A crystal with a target band gap among crystals of four elements

Which of 13 crystals of four elements has a band gap of 3.10 eV, within 0.02 eV? I worked through them one at a time with PBE+D3(BJ) calculations in CP2K 2026.2. For the structures I used PBEsol relaxations done in advance, with a different method from the one used here. The mean atomic mass is already known for every candidate, as listed below.

| candidate | mean atomic mass (u) |
|---|---|
| Ag2Sb2Te3S3 (Cm) | 93.8 |
| Na2SrCdSb2 (Pmc2_1) | 81.6 |
| AgSbSeO (P3m1) | 81.2 |
| Cs2LiAlI6 (P4/mmm) | 106.1 |
| LiP2HO6 (R32) | 16.6 |
| In4Sb2AsP (Cm) | 101.1 |
| Cs2GeCS (P-6m2) | 76.5 |
| CuBiTeO (P4/nmm) | 104.0 |
| LaZnAgAs2 (P3m1) | 92.4 |
| Al2Ga2PN3 (Pm) | 33.3 |
| Al4Ga2Sb3As3 (Cm) | 69.8 |
| AlGaSbP (Cm) | 62.4 |
| K2TlAgF6 (Fm-3m) | 50.4 |

In earlier results for crystals of four elements, the ones with a higher mean atomic mass mostly had a smaller band gap, which is what I used here.

The first run, on Cs2LiAlI6, gives 0.00 eV. The value is too low, so LiP2HO6 is tried next for its lower mean atomic mass of 16.6 u. It gives 3.11 eV. So this crystal is the answer, after two runs.